The search described below seeks the biaxial strain in the (010) plane at which SiGe3O8 (P2/m) has a volume per atom of 9.42 Å³, within 0.02 Å³, with every run done with PBEsol in GPAW. Runs are available at 0, +0.8, +1.6 and +2.4 % and at no other settings, which means the setting in question can only be one of these.

Starting at 0 %, the calculation gives 9.09 Å³.

It is known that stretching a crystal usually gives it more volume. With the current value too low, this pointed the search toward +1.6 %, and the run there gave 9.30 Å³.

Drawing a straight line through the two most recent points puts the target at roughly +2.51 %, and the run at +2.4 %, the nearest available setting, yields 9.41 Å³.

This lies within the tolerance, so the search ends here after three runs.